**Which biaxial strain in the (10-10) plane gives Zr2Hf2C3N (R-3m) the volume per atom I want**

This page records a search for the biaxial strain in the (10-10) plane that brings the volume per atom of Zr2Hf2C3N (R-3m) to 12.893 Å³ (tolerance 0.020 Å³), using PBE in VASP. I have -0.8, 0, +0.8 and +1.6 % to choose from when setting up runs, and nothing in between.

I started at +0.8 %, which gives 12.748 Å³.

The result so far is too low. Since stretching a crystal usually gives it more volume, I moved to +1.6 %, which gives 12.902 Å³.

This lies within the tolerance, which ends the search after two runs.